Finding the biaxial strain in the plane normal to [001] at which YN (rock salt) reaches a target volume per atom

Here is how I found the biaxial strain in the plane normal to [001] at which YN (rock salt) has a volume per atom of 13.92 Å³, to within 0.03 Å³. All runs were done with PBEsol in the unnamed code. The settings open to us are -3.07, -1.87, -0.63, -0.18 and 0 %, and no other values can be run.

To begin with I tried -3.07 %, which gave 13.66 Å³. Since the value was too low and stretching a crystal usually gives it more volume, the sensible next step was -0.63 %. It gave 14.18 Å³. From a linear estimate based on the last two runs, the target should lie near -1.85 %, so I went to the nearest available setting, -1.87 %, and got 13.91 Å³. Since this lies within the tolerance, the search was complete after three runs.